Sought among 12 crystals of space group Fmm2: a transverse speed of sound of 1.782 km/s, within 0.090 km/s. Candidates are calculated one at a time with MACE-MPA-0 in MACE 0.3.16. The volume per atom of the candidates, from earlier calculations:

| candidate | volume per atom (Å³) |
|---|---|
| GaCd2AgSe2S2 | 26.086 |
| SrCuGe3 | 20.763 |
| SiSnSe4 | 33.867 |
| Nb4CN3 | 11.083 |
| Mo10Si3Ge3 | 14.588 |
| Al2Ni12BiSb | 12.346 |
| Ti2W2C3N | 10.308 |
| WSiGe | 14.368 |
| MnCoNi2B2 | 8.831 |
| TaNb7P8 | 15.496 |
| Nb4C3N | 11.569 |
| V3MoSi2 | 13.350 |

The search is guided by earlier results for crystals of space group Fmm2: where the volume per atom is larger, the transverse speed of sound is mostly lower.

Candidate 1 is Al2Ni12BiSb, with a transverse speed of sound of 2.476 km/s. The value is above the target, so the next candidate has a larger volume per atom. This is TaNb7P8 (15.496 Å³), which gives 3.976 km/s. The result for TaNb7P8 runs against the rule of thumb, showing that more than volume per atom matters. The search continues. Being too high, the last result points to a larger volume per atom. SiSnSe4, with 33.867 Å³, is calculated next and gives 1.533 km/s. Below the target, so a smaller volume per atom is tried next. GaCd2AgSe2S2, at 26.086 Å³, gives 1.760 km/s. This crystal is the one looked for, and the search ends here.